### Tuning the volume per atom of TaCu (C2/m) through the biaxial strain in the (010) plane

We look for the biaxial strain in the (010) plane that brings the volume per atom of TaCu (C2/m) to 15.512 Å³, with a tolerance of 0.020 Å³. The calculations use optB88-vdW as implemented in SIESTA. The choice is restricted to the settings -1, 0, +1 and +2 %, since runs are possible at these values only.

We start at +1 %, which gives 15.408 Å³.

It is well established that stretching a crystal usually gives it more volume. With the current value too low, the sensible next choice is +2 %, and it yields 15.520 Å³.

The result falls within the tolerance, which completes the search in two runs.